**Screening crystals of two elements for a target elastic constant C44**

The task is to find which of 11 crystals of two elements has an elastic constant C44 of 21 GPa, within 4 GPa. The elastic constant C44 is calculated for one candidate at a time with PET-OMat-S in UPET 0.3.1. The following table lists the mean nearest-neighbour distance for each candidate, taken from earlier calculations.

| candidate | mean nearest-neighbour distance (Å) |
|---|---|
| NiS (P4_2/mmc) | 2.20 |
| NbMo (R-3m) | 2.75 |
| Ni3Au (Cu3Au type) | 2.61 |
| Cd7Pb (P4/mmm) | 3.19 |
| Ti3Ge (Pm-3n) | 2.60 |
| Ti3N (P6_322) | 2.08 |
| Al2O3 (R-3c) | 1.87 |
| CdS (zinc blende) | 2.57 |
| Zn3O4 (Fd-3m) | 2.00 |
| Fe11Ni (P-6m2) | 2.41 |
| Ni3Sn (Cu3Au type) | 2.63 |

In crystals of two elements, the elastic constant C44 is mostly lower when the mean nearest-neighbour distance is larger, as earlier results show. The search uses this trend to pick candidates.

1. The first candidate is Ni3Sn, with an elastic constant C44 of 92 GPa.
2. Since the value is above the target, a crystal with a larger mean nearest-neighbour distance is chosen next. This is Cd7Pb, at 3.19 Å, and it gives 3 GPa.
3. With the value too low, NbMo follows, with a smaller mean nearest-neighbour distance of 2.75 Å. It yields 13 GPa.

The search ends without a match. Based on the results so far and the rule that guided the search, the wanted crystal should have a mean nearest-neighbour distance between 2.63 Å and 2.75 Å, but none of the untried candidates falls in this range. The closest result came from NbMo, with 13 GPa.